The question is which strain along [001] under uniaxial stress brings the uniaxial stress of MgZn3Cd3O7 (Cm) to -1.98 GPa within 0.20 GPa. It is answered by runs with MACE-MPA-0 in MACE. Results can be obtained at -1.6, -0.8, +0.8 and +1.6 % only.

A first calculation at +1.6 % yields 2.05 GPa. So far the value is too high. It is known that more stretching needs more tensile stress. This points to -0.8 % as the next setting. The result is -1.00 GPa. The linear estimate from the last two runs is about -1.57 %. The next run uses the nearest available setting, -1.6 %, and gives -1.98 GPa. The result is close enough to the target. No further runs are needed.

The table lists each run described above, in order.

```
strain (%),uniaxial stress (GPa)
1.6,2.05
-0.8,-1.00
-1.6,-1.98
```